Let me now determine at which pressure the minimum direct gap of BaCaSeO (P4/mmm) equals 1.55 eV to within 0.01 eV. I calculate it with PBE, running Quantum ESPRESSO. The runs I have available cover 0, 1.5, 3 and 4.5 GPa and nothing in between.

My first calculation is at 0 GPa. It gives 1.63 eV.

My first run used a setting at one end of the range, and the value came out too high. That leaves settings on one side only, so I try 3 GPa next, which gives 1.55 eV.

That meets the target 1.55 eV within the tolerance, and I stop.